At which biaxial strain in the (001) plane does the band gap of ZnS (zinc blende) reach 2.018 eV, within 0.007 eV? Calculations with PBEsol in GPAW can answer this. Runs were possible at a fixed set of settings only. These were -0.8, 0, +0.8 and +1.6 %.

The search begins at 0 %, with a result of 2.087 eV.

That is too high. One run does not show which way to go, so we try -0.8 %. It gives 2.091 eV.

The step took us further from the target. So we turn around and try +0.8 %. It yields 2.018 eV.

The target is reached, and the search ends after three runs.